Using the biaxial strain in the (001) plane to bring the minimum direct gap of ZrHfTi2O8 (I-4) to a wanted value

Problem: at which biaxial strain in the (001) plane does the minimum direct gap of ZrHfTi2O8 (I-4) reach 4.235 eV, within 0.020 eV? We answer this with mBJ calculations in VASP. All geometries come from an earlier relaxation with PBE. Calculations are available only at the following settings: -2.4, -1.2, 0, +1.2 and +2.4 %.

A first calculation at -2.4 % returns 4.404 eV.

Here the first result is too high, and it came from an extreme setting. That leaves settings on one side only. Taking -1.2 % next, we obtain 4.320 eV.

The linear estimate from the last two runs is about 0.0 %. Taking the nearest setting, 0 %, we find 4.227 eV.

That value lies close enough to the target of 4.235 eV, and the search stops after three runs.